This search goes through 15 point defects in crystals that contain selenium looking for a change in volume per atom of -0.85 % (tolerance 0.10 %). Each candidate is calculated on its own, using MACE-MPA-0 in MACE.

Each candidate's distance to the site's neighbours is known from previous calculations and listed below.

| candidate | crystal structure | defect | mean distance to neighbours (Å) |
|---|---|---|---|
| MgBe4Se4S | Imm2 | P-doped, cell of 50 atoms | 2.2910 |
| BaSc2Se4O12 | P-1 | Fe-doped, cell of 38 atoms | 1.8442 |
| ZnHgTeSe | Pmm2 | 12.5% I | 3.0337 |
| Zn3Cd5Se4S4 | Cm | 10% Ga | 2.3972 |
| Zn2CdSeS2 | P3m1 | Au-doped, cell of 24 atoms | 2.5739 |
| Cu2ZnSnSe4 | I-42m | Mn-doped, cell of 32 atoms | 2.5287 |
| Mg2ZnCdSe4 | I-42m | I-doped, cell of 32 atoms | 2.9532 |
| Cd3Hg3Te2SeS3 | P31m | Al-doped, cell of 36 atoms | 2.5157 |
| Cd3HgSeS3 | R3m | Bi-doped, cell of 32 atoms | 2.7688 |
| ZnAlAsSe | R3m | P-doped, cell of 28 atoms | 2.3227 |
| In2Cu2SeS3 | C2 | Zn-doped, cell of 32 atoms | 2.4140 |
| Cd6Te2Se3S | P3m1 | 5.56% Ga | 2.6067 |
| ZnSe | wurtzite | 8.33% Al, +2% biaxial strain in the (0001) plane | 2.4600 |
| Sb2As2Te5Se | Cm | P-doped, cell of 30 atoms | 2.9905 |
| Sn4Se3S5 | R3m | 25% Sb | 2.6796 |

Earlier work on point defects in crystals that contain selenium suggests a rule of thumb: where the distance to the site's neighbours is larger, the change in volume per atom is mostly larger too. We follow it here.

Mn-doped Cu2ZnSnSe4 goes first and gives 1.25 %. Too high, so we chose Fe-doped BaSc2Se4O12, with a smaller distance to the site's neighbours of 1.8442 Å. It gives -0.89 %. This one fits -0.85 % within the tolerance, so the search ends here after two runs.